Task: find which of 11 gold-doped crystals has a change in volume per atom of 1.54 %, within 0.10 %. The change in volume per atom is calculated for one candidate at a time, with PBEsol in Quantum ESPRESSO.

The table lists the distance to the site's neighbours for each candidate, from earlier calculations.

```json
[
  {"candidate": "Li2CdPb", "crystal structure": "Heusler", "defect": "Au-doped, cell of 32 atoms", "mean distance to neighbours (Å)": 2.79},
  {"candidate": "Pt2Si", "crystal structure": "I4/mmm", "defect": "Au-doped, cell of 24 atoms", "mean distance to neighbours (Å)": 2.72},
  {"candidate": "ScZnInO4", "crystal structure": "R3m", "defect": "Au-doped, cell of 28 atoms", "mean distance to neighbours (Å)": 2.22},
  {"candidate": "Rb2MgF4", "crystal structure": "I4/mmm", "defect": "Au-doped, cell of 35 atoms", "mean distance to neighbours (Å)": 2.24},
  {"candidate": "ZrNi5", "crystal structure": "F-43m", "defect": "Au-doped, cell of 24 atoms", "mean distance to neighbours (Å)": 2.81},
  {"candidate": "Sr2PdO3", "crystal structure": "Immm", "defect": "Au-doped, cell of 30 atoms", "mean distance to neighbours (Å)": 2.05},
  {"candidate": "La2FeCoSi2", "crystal structure": "P-4m2", "defect": "Au-doped, cell of 24 atoms", "mean distance to neighbours (Å)": 2.49},
  {"candidate": "Na3In2Ag", "crystal structure": "Fd-3m", "defect": "Au-doped, cell of 24 atoms", "mean distance to neighbours (Å)": 2.90},
  {"candidate": "Mg2TiGeO6", "crystal structure": "R3", "defect": "Au-doped, cell of 40 atoms", "mean distance to neighbours (Å)": 2.26},
  {"candidate": "Ni", "crystal structure": "fcc", "defect": "Au-doped, cell of 27 atoms", "mean distance to neighbours (Å)": 2.52},
  {"candidate": "AgSbO3", "crystal structure": "Fd-3m", "defect": "Au-doped, cell of 40 atoms", "mean distance to neighbours (Å)": 2.55}
]
```

Earlier results on gold-doped crystals are used here. In that group, the change in volume per atom is mostly smaller where the distance to the site's neighbours is larger.

Run 1 is Au-doped AgSbO3. The change in volume per atom comes out at -0.02 %. Too low. Next is a crystal with a smaller distance to the site's neighbours: Au-doped Mg2TiGeO6, at 2.26 Å. It gives 2.46 %. Too high. We choose Au-doped La2FeCoSi2, with a larger distance to the site's neighbours of 2.49 Å. It gives 1.58 %. This is the crystal that was looked for. The search ends after three runs.